## Search over biaxial strain in the (0001) plane for a wanted mean nearest-neighbour distance of WPb2 (P6_222)

Using VASP with PBEsol, the search determines the biaxial strain in the (0001) plane at which the mean nearest-neighbour distance of WPb2 (P6_222) equals 2.9364 Å, within a tolerance of 0.0020 Å. The available settings are -2, -1, 0, +1 and +2 %, and runs at any other setting are not possible.

The search begins at 0 %, where the calculation gives 2.9584 Å.

Because the result is too high and one run cannot tell which way to go, +2 % is tried as a second setting, giving 2.9374 Å.

With this, the target of 2.9364 Å is met within the tolerance, and no further runs are needed.